Calculations with PET-OMat-S in UPET 0.3.1 are used to find out which strain along [1-100] under uniaxial stress brings the uniaxial stress of ZrTi2CN2 (P3m1) to 7.54 GPa, to within 0.70 GPa. It should be kept in mind that runs are possible only at -2, -1, +1 and +2 %.

The first run, at +1 %, gives 3.73 GPa.

Because more stretching needs more tensile stress, and the value at this point is too low, it makes sense to move to +2 %. This run gave 7.24 GPa.

This meets the target of 7.54 GPa within the tolerance, and the search ends.